## A search of crystals of two elements for a given band gap

Target: a band gap of 1.73 eV, within 0.20 eV, among 8 crystals of two elements. Method: HSE06 in VASP 6.6.1, one candidate per run. Lattice and atomic positions were taken from an earlier relaxation carried out with PBEsol. The table gives the known mean atomic mass of all candidates.

<table>
<tr><th>candidate</th><th>structure</th><th>mean atomic mass (u)</th></tr>
<tr><td>VN</td><td>rock salt</td><td>32.5</td></tr>
<tr><td>Be2C</td><td>antifluorite</td><td>10.0</td></tr>
<tr><td>ZrO2</td><td>P3_121</td><td>41.1</td></tr>
<tr><td>AlP</td><td>Pa-3</td><td>29.0</td></tr>
<tr><td>BeS</td><td>zinc blende</td><td>20.5</td></tr>
<tr><td>CoSn</td><td>P6/mmm</td><td>88.8</td></tr>
<tr><td>BiAs</td><td>R3m</td><td>142.0</td></tr>
<tr><td>Hg3As2</td><td>Pn-3m</td><td>150.3</td></tr>
</table>

Earlier results for crystals of two elements show that those with a higher mean atomic mass mostly have a smaller band gap. This guides the choice of the next candidate.

The first candidate is VN, with a band gap of 0.00 eV.

The value is too low, so the search turns to a lower mean atomic mass: Be2C, at 10.0 u, gives 1.92 eV.

This crystal is the one that was looked for, so the search ends here.